For SiO2 (P4_12_12), the strain along [110] under uniaxial stress is varied until the density reaches 2.172 g/cm³, within 0.004 g/cm³. Each value comes from PBEsol in VASP 6.6.1. Runs are restricted to -1, 0, +1 and +2 %, and no other settings can be requested.

We start at 0 % and obtain 2.227 g/cm³. Stretching a crystal usually lowers its density. With the value so far too high, the search continues at +1 %, which yields 2.202 g/cm³.

From a linear estimate the target lies at about +2.2 %. Running at the nearest setting, +2 %, yields 2.172 g/cm³. This meets the target of 2.172 g/cm³ within tolerance, and the search ends after three runs in total.